The aim here is to find the strain along [110] under uniaxial stress that gives HfSnO4 (P-42_1m) a uniaxial stress of 10.11 GPa, within 1.00 GPa. I ran the calculations with PBEsol in VASP 6.6.1. The settings are limited to -3, -1.5, +1.5 and +3 %, so any run has to use one of them.

I started at +1.5 %, which gave 5.17 GPa. At this point the result was too low. It is known that more stretching needs more tensile stress, and that told me which side to search on. The next setting was +3 %, with a result of 9.97 GPa. Since this lies within the tolerance, no further runs were needed. The search took two runs in total.